### Tuning the density of KZnF3 (cubic perovskite) by pressure

For KZnF3 (cubic perovskite), we look for the pressure that brings the density to 4.306 g/cm³, allowing a tolerance of 0.020 g/cm³. Each run is a calculation with r2SCAN in GPAW. The calculations are limited to a fixed set of settings, namely 0, 3, 6 and 12 GPa, and no values in between are available.

The first run, at 0 GPa, gives 4.049 g/cm³.

The value so far is too low. Since pressure raises the density, the next setting should lie on the side this indicates, and so we take 3 GPa, which gives 4.185 g/cm³.

A linear estimate from the last two runs puts the target at roughly 5.7 GPa. The nearest setting is 6 GPa, which gives 4.306 g/cm³.

The result is close enough to the target of 4.306 g/cm³, and no further runs are needed.

The following table gathers the runs from the preceding steps, kept in their original order.

```
pressure (GPa)  density (g/cm³)
0                         4.049
3                         4.185
6                         4.306
```